Finding the strain along [100] under uniaxial stress that gives In2Ge2O7 (C2/m) the volume per atom we want

We want the strain along [100] under uniaxial stress at which the volume per atom of In2Ge2O7 (C2/m) reaches 13.37 Å³, within 0.01 Å³, and we find it with PBE calculations in Quantum ESPRESSO. The settings we can actually compute are -1.6, -0.8, 0, +0.8 and +1.6 %, and that is the full list.

Our first try is at +0.8 %, and it comes out at 13.45 Å³. Right now we are too high. Here the physics helps: stretching a crystal usually gives it more volume. That points us to 0 %, which gives 13.42 Å³. The linear estimate from the last two runs puts the target at about -1.33 %. So we go to -1.6 %, the nearest setting we have, which gives 13.37 Å³. This one lands close enough to 13.37 Å³, inside the tolerance, and the search ends.